Here I looked for the biaxial strain in the (11-20) plane that gives NbN (WC type) a volume per atom of 11.204 Å³, allowing a deviation of 0.020 Å³. All runs used SevenNet-l3i5 in SevenNet. Keep in mind that we can only run the calculations at -0.75, 0, +0.75 and +1.5 %, so the answer has to be one of those settings.

The first run, at 0 %, gives 11.112 Å³.
The current result is too low, and stretching a crystal usually gives it more volume. Putting those two together, the next setting to try was +1.5 %. It gave 11.328 Å³.
If the value changed linearly, the target would be reached near +0.64 %. So the next run is at +0.75 %, the nearest setting available, giving 11.218 Å³.
That is within the tolerance, so the search stops here.